Search for a target elastic constant C12 among crystals of four elements

Calculations with PBEsol in GPAW 26.7.0 were used to find which of 16 crystals of four elements has an elastic constant C12 of 76.7 GPa, within 6.0 GPa. We calculated one candidate at a time. The following table reports, for each candidate, the mean nearest-neighbour distance obtained in earlier calculations.

| candidate | structure | mean nearest-neighbour distance (Å) |
|---|---|---|
| Zn2BeSeS2 | P3m1 | 2.232 |
| Mg2HgSe2S | I-4m2 | 2.532 |
| ScAl2InO6 | P-3m1 | 1.929 |
| NbWSiC | P3m1 | 2.299 |
| NaAlCd2Te4 | I-42m | 2.713 |
| Na2Li2TeSe | R3m | 2.818 |
| BaHgAsF | P4/nmm | 2.725 |
| WMoSiC | P3m1 | 2.278 |
| Cs2NaInCl6 | Fm-3m | 2.773 |
| Cs2LiGaCl6 | Fm-3m | 2.645 |
| Ba2YNbO6 | Fm-3m | 2.208 |
| Al2BAsP2 | I-4m2 | 2.231 |
| SnPb2SeS2 | I4/mmm | 2.921 |
| Zn3BeSeS3 | P3m1 | 2.278 |
| Zn2AlAgS4 | I-42m | 2.309 |
| K2CuPCl6 | Fm-3m | 2.617 |

Among crystals of four elements, a larger mean nearest-neighbour distance mostly goes with a lower elastic constant C12, according to earlier results. We use this to guide the search.

BaHgAsF was calculated first and gave an elastic constant C12 of 31.8 GPa. Since the value was below the target, we chose a crystal with a smaller mean nearest-neighbour distance. The choice was Mg2HgSe2S, at 2.532 Å, which gave 35.3 GPa. With the result below the target, we turned to Zn2AlAgS4, whose mean nearest-neighbour distance of 2.309 Å is smaller. It yielded 65.5 GPa. A linear estimate based on the last two results points to a mean nearest-neighbour distance of about 2.226 Å. The next candidate was therefore Al2BAsP2, at 2.231 Å, which gave 36.6 GPa. For Al2BAsP2, the result went in the wrong direction. The mean nearest-neighbour distance alone therefore does not settle the outcome. To raise the result, the next candidate needed a smaller mean nearest-neighbour distance. ScAl2InO6, with 1.929 Å, gave 155.3 GPa. A linear estimate from the last two results places the target near a mean nearest-neighbour distance of 2.129 Å. The closest remaining candidate is Ba2YNbO6 (2.208 Å), which gave 73.9 GPa. It is therefore the crystal that was looked for. The search required six runs.